Finding the share of Sb replaced by As that gives AlIn2BSb4 (Pmm2) a set lattice parameter b

We calculate the lattice parameter b of AlIn2BSb4 (Pmm2) with LDA in GPAW at several values of the share of Sb replaced by As until it equals 8.412 Å within 0.030 Å. The calculations can be run at 0, 12.5, 62.5, 87.5 and 100 % and at no other setting.

The first run, at 100 %, gives 7.886 Å.

Since the first run, at an end setting, already gave a value that is too low, only one side is left. Next: 87.5 %, giving 7.928 Å.

Going on in the same direction, the run at 62.5 % gives 8.037 Å.

Not far enough yet. Further on, at 12.5 %, the result is 8.425 Å.

The target of 8.412 Å is met within the tolerance, and the search stops here.